Target mean nearest-neighbour distance for SrCrO2 (P4/mmm), varying the biaxial strain in the (100) plane

Goal: find the biaxial strain in the (100) plane at which the mean nearest-neighbour distance of SrCrO2 (P4/mmm) reaches 2.1572 Å, within 0.0008 Å. Calculations with HSE06 in VASP 6.6.1 answer this. The settings open to us are limited to -1, 0, +1 and +2 %.

The first run, at -1 %, gives 2.1412 Å.

Current result too low, and stretching a crystal usually moves its atoms apart, so the search moves to +1 %. Result: 2.1577 Å. Target reached within the tolerance after two runs, so no further runs are needed.